# How to pick, from crystals of space group P4/mmm, a crystal with a given Debye temperature

In this example we have 14 crystals of space group P4/mmm and want to find one whose Debye temperature is 402.7 K, within 20.0 K. The Debye temperature is calculated for one candidate at a time, using PBEsol in VASP. The table below lists the volume per atom of all candidates, taken from calculations done earlier.

| candidate | volume per atom (Å³) |
|---|---|
| PdRu | 13.9 |
| Co2RuSi3 | 11.1 |
| NbCu | 14.6 |
| BaSrTi2O6 | 12.2 |
| K4TeSe | 40.5 |
| Al3Rh2Ru | 13.1 |
| Ca3MgO4 | 12.7 |
| TaCo6W | 11.4 |
| ScTiN2 | 10.2 |
| CdSnO2 | 14.5 |
| TiMo3 | 15.3 |
| WSO2 | 17.0 |
| Y2SbP | 25.4 |
| Pb4TeSe2S | 29.1 |

Earlier results for crystals of space group P4/mmm show that those with a larger volume per atom mostly have a lower Debye temperature, and we can use this to guide our choice.

For Pb4TeSe2S, the first candidate, the result is 202.0 K. The result is too low. Following our rule, we turn to WSO2, which has a smaller volume per atom of 17.0 Å³, and obtain 504.6 K. To bring the value down toward the target, we pick a crystal with a larger volume per atom, namely Y2SbP with 25.4 Å³. It yields 330.6 K. At this point the search has come to an end without a match. Judging from the results so far and the rule that guided the search, the crystal we are looking for should have a volume per atom between 17.0 Å³ and 25.4 Å³. However, none of the candidates we have not yet tried falls in that range, so there is nothing left to test. The closest result we obtained was that of Y2SbP, at 330.6 K, after three runs in total.